# Selecting among crystals that contain lead a crystal with a prescribed minimum direct gap

Among 15 crystals that contain lead, one is sought whose minimum direct gap equals 4.81 eV within 0.20 eV. The candidates are calculated one after the other with HSE06@PBE in GPAW. The structures entering these calculations were taken from an earlier relaxation with r2SCAN. The candidates are listed below together with their known mean atomic mass.

| candidate | mean atomic mass (u) |
|---|---|
| BaHf2PbO6 (P4/mmm) | 79.8 |
| PbSe2O5 (P2_1/c) | 55.6 |
| Mg3Zn2Pb3S8 (C2/m) | 67.6 |
| SnPb2Te2Se (P-3m1) | 144.5 |
| BePb2SeS2 (P3m1) | 94.4 |
| CdWPb2O6 (Imm2) | 80.7 |
| Zn2Pb2SeS3 (P3m1) | 90.0 |
| Hg2PbTe2Se (Imm2) | 157.1 |
| ZnGePbSe4 (I-4) | 94.4 |
| Cs2PbF6 (Fm-3m) | 65.2 |
| RbPbBr3 (Pnma) | 106.5 |
| Cs4CdPb3Br12 (Im-3m) | 111.2 |
| ZnPb3Se2S2 (P3m1) | 113.6 |
| HgPbS2 (R3m) | 118.0 |
| Si4PbC5 (Cm) | 38.0 |

The choice is guided by earlier results for crystals that contain lead: where the mean atomic mass is higher, the minimum direct gap mostly takes a smaller value. The first candidate is Hg2PbTe2Se, whose minimum direct gap comes out as 0.94 eV. The value is too low. Taking BaHf2PbO6 next, whose mean atomic mass is 79.8 u and thus lower, gives 4.86 eV. This crystal is therefore the one sought, and the search ends.